Using VASP with PBEsol, we calculate the linear thermal expansion coefficient at 300 K of 11 crystals of three elements, one at a time, until one reaches 5.1 ×10⁻⁶/K within 1.0 ×10⁻⁶/K.

From earlier calculations, the candidates have the following values of bulk modulus.

```
candidate  structure  bulk modulus (GPa)
CdPtF6           R-3               29.95
Rb6TeSe2        Immm               14.43
K4H3Cl         Pm-3m               16.26
MgZnO2           R3m              132.93
CaMg3O4        Pm-3m              143.15
MgZn3O4        P-43m              138.60
Sc3AlN4         Imm2              174.60
CsBiS2          R-3m               41.24
YScB4           Pmmm              184.11
LiLuO2      I4_1/amd              109.55
ScAlAu2      Heusler              131.80
```

Since earlier results for crystals of three elements mostly pair a higher bulk modulus with a smaller linear thermal expansion coefficient at 300 K, we choose candidates accordingly.

1. Starting with CdPtF6, we obtain a linear thermal expansion coefficient at 300 K of 16.0 ×10⁻⁶/K.
2. The value is above the target. The next candidate should have a higher bulk modulus. LiLuO2 has 109.55 GPa, and it gives 8.9 ×10⁻⁶/K.
3. By a linear estimate the target lies at a bulk modulus of about 152.15 GPa. CaMg3O4 (143.15 GPa) is the nearest candidate left and gives 13.5 ×10⁻⁶/K.
4. Against expectation, CaMg3O4 moved the result away from the target. The bulk modulus is clearly only part of the picture, and we continue. To bring the value down, the search moves to a higher bulk modulus and takes YScB4 (184.11 GPa), which gives 5.9 ×10⁻⁶/K.

The search ends here, since this crystal is the one that matches 5.1 ×10⁻⁶/K.